Tuning the Fermi velocity of PtIr (R-3m) through the biaxial strain in the (10-10) plane

Our question concerns PtIr (R-3m): what biaxial strain in the (10-10) plane brings its Fermi velocity to 4.6 ×10⁵ m/s, give or take 0.1 ×10⁵ m/s? To find out, we run r2SCAN calculations in VASP 6.6.1. Only -1.5, 0, +1.5 and +3 % are available as settings for the runs, and any answer must be chosen from among them.

At 0 %, where we start, the calculation gives 5.0 ×10⁵ m/s. That is above the target, but one point is not enough to know in which direction to move. A second run at -1.5 % gives 5.3 ×10⁵ m/s. A straight line through the last two runs reaches the target at about +2.0 %. The nearest available setting is +1.5 %, and it gives 4.8 ×10⁵ m/s. Fitting a straight line through the last two runs, we expect the target at about +2.7 %, so the next run is at +3 %, the nearest possible setting. It gives 4.6 ×10⁵ m/s. This result is within the tolerance, which completes the search.